Solving for the share of Zn replaced by Cd at which Zn2SeS (Pmn2_1) reaches a target mean nearest-neighbour distance

The target is a mean nearest-neighbour distance of 2.509 Å for Zn2SeS (Pmn2_1), within 0.010 Å. The setting to vary is the share of Zn replaced by Cd. Each run uses PET-OMat-S in UPET. Only the following settings can be computed: 0, 25, 50, 75 and 100 %.

A run at 25 % comes first. It returns 2.413 Å. The value lies below the target. The direction is not yet known. So we try 50 %, which gives 2.453 Å. Draw a straight line through the last two points. It meets the target near 85 %. At 75 %, the closest setting, we get 2.511 Å. This matches the target of 2.509 Å within the tolerance. The search ends after three runs.